## Finding the pressure that gives MoSi2 (I4/mmm) its desired volume per atom

Calculations with r2SCAN, performed in the unnamed code, are used to locate the pressure at which MoSi2 (I4/mmm) has a volume per atom of 12.998 Å³, within 0.030 Å³. Within this study, a crystal can be computed at 0, 3, 6 and 12 GPa only.

The first run, at 0 GPa, gives 13.358 Å³. It is well established that pressure lowers the volume per atom. As the current result was too high, the setting 3 GPa was the sensible next choice, and it returned 13.181 Å³. On a linear estimate from the last two runs, the target lies near 6.1 GPa. The nearest setting on offer is 6 GPa, with a result of 13.015 Å³. The value is acceptably close to 12.998 Å³, and no further runs are required.